Suppose we need the lattice parameter a of GeSn4C3 (P3m1) to be 3.57 Å, to within 0.01 Å. At which pressure does that happen? Calculations with LDA in VASP can tell us. In this tutorial, the only settings we can run are 0, 2, 4 and 8 GPa.

Starting at 0 GPa, the result is 3.67 Å. So far the value is too high. Since pressure usually shortens the lattice parameters, the next setting should lie on the side this points to, so we try 2 GPa. It gives 3.64 Å. Using a straight line through the two latest results, the estimate is about 6.7 GPa. The closest setting we can use is 8 GPa, and it yields 3.57 Å. Here the result matches the target of 3.57 Å within the tolerance, and the search ends.